We want to find, among 12 crystals of space group I-4, a crystal with a transverse speed of sound of 1.18 km/s, allowing 0.20 km/s either way. The transverse speed of sound is calculated for one candidate after another with SevenNet-l3i5 in SevenNet. Earlier calculations give the mean nearest-neighbour distance for every candidate, as shown in the following table.

```
candidate	mean nearest-neighbour distance (Å)
YGaIn2N4	2.08
Si4PbC5	1.93
MgCdPb2Sb4	2.89
Si4GeC5	1.91
GeCO4	1.47
SiGePb2O8	1.82
ZnCu2GeSe4	2.43
Si4SnC5	1.93
MgBeSi2As4	2.36
MgBePb2As4	2.44
HfGe2SnO8	1.85
CdHg4Te4Se	2.81
```

Among crystals of space group I-4, earlier results show that the transverse speed of sound is mostly lower when the mean nearest-neighbour distance is larger. This guides our choice of candidate. We start with Si4GeC5. The calculation gives 5.80 km/s. We are above the target, so we go to MgCdPb2Sb4, whose mean nearest-neighbour distance of 2.89 Å is larger. This gives 1.09 km/s. This crystal matches the target closely enough, and the search is complete.